The question for Ti3Al5Co4 (Pm) is at which share of Ti replaced by Nb its lattice parameter b reaches 3.6297 Å, within 0.0080 Å. We answer it with r2SCAN calculations in the unnamed plane-wave code. For this study, runs are limited to 0, 33.3, 66.7 and 100 %, with nothing in between.

First up is 100 %, giving 3.7969 Å.
Too high at the very first setting, which was already at the edge of the range. So the search can only continue on one side, and 33.3 % is the next stop. It returns 3.6936 Å.
Right direction, not enough distance. The next run is further on, at 0 %, and gives 3.6279 Å.
That result is within the tolerance, which wraps up the search after three runs.

To keep things easy to follow, all runs so far are collected below in the order they were done.

```
share replaced (%)	b (Å)
100	3.7969
33.3	3.6936
0	3.6279
```